Matching a required elastic constant C33 within a set of crystals of four elements

Calculations with MACE-MPA-0 in MACE 0.3.16 are used to find which of 10 crystals of four elements has an elastic constant C33 of 340 GPa, within 8 GPa. They are made for one candidate at a time. We begin from the volume per atom of the candidates, available from earlier calculations and listed below.

| candidate | structure | volume per atom (Å³) |
|---|---|---|
| Ti4AlInP2 | P-6m2 | 17.43 |
| Fe4CoNi2Cu | P4/mmm | 11.62 |
| InBAsN | R3m | 15.44 |
| Zn2Al3InO8 | R-3m | 10.65 |
| NbCrSiC | P4/mmm | 12.46 |
| Mg2ZnCdSe4 | I-42m | 26.96 |
| Ca2SnPBr3 | P4/mmm | 30.23 |
| HfSi3PbO9 | P-6c2 | 14.16 |
| ZnBe3Te2S2 | R3m | 20.26 |
| Ni2Pt2SiGe | P-6m2 | 13.32 |

Within crystals of four elements, earlier results show a larger volume per atom mostly paired with a lower elastic constant C33, and this is what guides the choice here.

The first candidate is Ni2Pt2SiGe, whose elastic constant C33 comes out as 209 GPa. The result lies below the target. We therefore turn to a crystal with a smaller volume per atom, namely Zn2Al3InO8 (10.65 Å³), and obtain 345 GPa. Since the result is within the tolerance, the search has found its crystal.